**Locating a prescribed volume per atom within crystals that contain sulfur**

Which of 11 crystals that contain sulfur has a volume per atom of 21.110 Å³, within 0.400 Å³? The volume per atom is calculated for one candidate at a time with SevenNet-0 in SevenNet. The candidates and their known mean atomic masses appear in the table.

```
candidate   structure  mean atomic mass (u)
PbSO4          Pmn2_1                 50.54
ZnHg2S3          P3m1                 93.79
Zr2HfS6         P-3m1                 61.48
MgHgS2           R-3m                 72.25
Ge6SeS5          P2/m                 56.25
Cd4TeSeS2          P1                 90.04
CdHg3Te2S2       Cmm2                129.19
MgZn3S4          Pmm2                 43.59
Pb4Se3S          R-3m                137.22
Mn3TeS2          P3m1                 59.42
ZnPt3S6          Cmmm                 84.30
```

Earlier work on crystals that contain sulfur shows a common tendency. Those with the higher mean atomic mass mostly also have the larger volume per atom. The next candidate is chosen with this in mind.

For Cd4TeSeS2, the first candidate, the calculation yields 29.466 Å³.

Too high a result points to a crystal with a lower mean atomic mass. The choice is MgZn3S4, with 43.59 u. It yields 20.943 Å³.

With this result the target is met within the tolerance. This crystal is the answer, and the search took two runs.